Which of 8 crystals that contain titanium has a formation energy of -0.4391 eV/atom, within a tolerance of 0.0700 eV/atom? To answer this, the formation energy is computed for each candidate in turn with PET-MAD-S 1.6 in UPET 0.3.1. The mean nearest-neighbour distances of the candidates are known from previous calculations and are given below.

```
candidate	structure	mean nearest-neighbour distance (Å)
Ti3VSi4	Pmmm	2.57
TiSi2Ge3N8	Pm	1.78
ZrTi2WSi8	Amm2	2.50
TiNbCN	P-6m2	2.08
MgZr2TiBi2	Immm	2.97
Hf4TiN5	I4/mmm	2.21
Hf3Ti4N7	Immm	2.15
TiTaW6	Pmmm	2.75
```

The choice of candidates rests on earlier findings for crystals that contain titanium, according to which their mean nearest-neighbour distances and formation energies mostly increase together.

The search begins with TiTaW6, for which the calculation gives -0.0756 eV/atom. Since the value exceeds the target, the search turns to a crystal with a smaller mean nearest-neighbour distance, namely Ti3VSi4 (2.57 Å). The result is -0.4686 eV/atom. Ti3VSi4 meets the target with a value of -0.4686 eV/atom. The search required two runs.